Here the candidates are 12 crystals of space group Amm2, and the target is a minimum direct gap of 0.663 eV within 0.100 eV. We compute it with PBE in GPAW 26.7.0 for one crystal at a time.

The volume per atom of every candidate is already known from previous calculations. The values are collected here:

| candidate | volume per atom (Å³) |
|---|---|
| NaNbO3 | 12.710 |
| Al3InAs4 | 24.910 |
| BaCaTi2O6 | 12.673 |
| ZrGeO3 | 14.418 |
| Zr3TiSe8 | 29.451 |
| BaTi2PbO6 | 13.277 |
| ZrHf3O8 | 11.356 |
| Ga3AlAs4 | 23.880 |
| Zn3CdSe4 | 24.996 |
| Cs2LiSbBr6 | 37.955 |
| Zr2TiPb3O9 | 14.231 |
| Ca2ZrTiO6 | 13.829 |

Earlier results for crystals of space group Amm2 show that those with a larger volume per atom mostly have a smaller minimum direct gap. We use this to decide which candidate to try next. For BaCaTi2O6, the first crystal we calculate, the minimum direct gap is 2.620 eV. The value exceeds the target. Next is Zn3CdSe4, with a larger volume per atom, namely 24.996 Å³. The calculation gives 0.833 eV. That is too high, so the next candidate has a larger volume per atom: Zr3TiSe8, with 29.451 Å³. It gives 0.713 eV. So this is the crystal we were looking for.